The goal is the pressure that brings the density of KLaZr2O6 (I-42m) to 5.72 g/cm³, within 0.01 g/cm³. We calculate with PBEsol+D3(BJ) in the unnamed code. A run is possible at 0, 1.5, 3 and 4.5 GPa, and at no setting in between or beyond.

The search begins at 4.5 GPa, which gives 5.80 g/cm³. Because the value is too high and pressure raises the density, the search chooses 1.5 GPa next. That run returns 5.70 g/cm³. Since the results at 1.5 GPa and 4.5 GPa bracket the target, we run at 3 GPa, which lies in between, and obtain 5.75 g/cm³. No setting meets the target. The results at 1.5 GPa and 3 GPa, two neighbouring settings, bracket 5.72 g/cm³, but neither lies within the tolerance. The closest is 1.5 GPa, with 5.70 g/cm³, and a straight line between the two results reaches the target at about 2.1 GPa.